### Setting the lattice parameter c of Ti4O5 (I4/m) through the choice of pressure

At which pressure does the lattice parameter c of Ti4O5 (I4/m) come to 4.169 Å, within 0.003 Å? This is determined with PW91 in SIESTA 5.4.2. The accessible settings are limited to 0, 3, 6 and 12 GPa.

Starting at 12 GPa, the result is 4.110 Å. As pressure usually shortens the lattice parameters and the result so far is too low, the search moves to 3 GPa, giving 4.154 Å.

A straight line through the last two runs reaches the target at about −0.1 GPa. The nearest available setting, 0 GPa, gives 4.171 Å. This is within tolerance of the target, and the search ends.